**Matching the mean nearest-neighbour distance of TiTa2NbSi8 (C222) to a target by changing the biaxial strain in the (010) plane**

This section finds the biaxial strain in the (010) plane that gives TiTa2NbSi8 (C222) a mean nearest-neighbour distance of 2.5197 Å. The tolerance is 0.0040 Å. PBE calculations in the unnamed plane-wave code are used. The available settings are -3.6, -2.4, -1.2 and 0 %. No other settings can be run.

First run: 0 %, giving 2.5507 Å. The value so far is too high. Since stretching a crystal usually moves its atoms apart, the next setting is −1.2 %. It gives 2.5221 Å. This value is within the tolerance of the target. The search took two runs in total.